## Finding a target bulk modulus among crystals of space group Cmc2_1

We looked for a crystal among 10 crystals of space group Cmc2_1 whose bulk modulus is 85.09 GPa, within 7.00 GPa, calculating one candidate at a time using MACE-MPA-0 in MACE 0.3.16. Previous calculations already provide the volume per atom for all candidates. They are collected in the table.

| candidate | volume per atom (Å³) |
|---|---|
| Mg3Ge2O7 | 9.865 |
| Li2PbO3 | 12.991 |
| WMo2N3 | 9.932 |
| ZrTa3Si4 | 15.719 |
| Li2SnO3 | 12.437 |
| Ba2PbAs2 | 35.132 |
| B3PN2 | 8.160 |
| Sc2ZrO5 | 13.962 |
| Ga4CO4 | 14.056 |
| Cs2TeSe2 | 42.298 |

Within crystals of space group Cmc2_1, the volume per atom and the bulk modulus have mostly moved in opposite directions in earlier results: a larger volume per atom, a lower bulk modulus. That helps decide where to look.

The first candidate is Ba2PbAs2, whose bulk modulus comes out at 31.19 GPa. The value falls short, which points to a crystal with a smaller volume per atom. Next is Ga4CO4 (14.056 Å³), giving 77.01 GPa. A straight-line estimate through the last two results lands at a volume per atom of about 10.339 Å³. Since WMo2N3, at 9.932 Å³, is closest among the rest, it was run next and gave 431.45 GPa. A straight line through the last two results puts the target at a volume per atom of about 13.962 Å³. Of the crystals left, Sc2ZrO5 comes nearest (13.962 Å³), and it gives 151.56 GPa. After four runs, the search stops without a match. Going by the results so far and the rule that guided the search, the crystal we want should have a volume per atom between 13.962 Å³ and 14.056 Å³, but none of the candidates not yet computed falls in that range. The closest result came from Ga4CO4, at 77.01 GPa.